**Adjusting the biaxial strain in its plane to reach a target mean nearest-neighbour distance in GaTe (single layer)**

In this example, the biaxial strain in its plane is sought at which the mean nearest-neighbour distance of GaTe (single layer) reaches 2.5609 Å, within 0.0010 Å. The question is answered by calculations with PBEsol in GPAW. For this question, the settings at which runs can be carried out are 0, +0.75, +1.5 and +3 %, and no others.

First, the calculation is run at +0.75 %, giving 2.5557 Å. A value that is too low has been obtained. As stretching a crystal usually moves its atoms apart, the next run is made at +3 %. This run yields 2.5711 Å.

A straight line through the last two runs reaches the target at about +1.51 %. The nearest setting available is +1.5 %, where 2.5607 Å is obtained. This meets the target: at +1.5 %, a value of 2.5607 Å is obtained.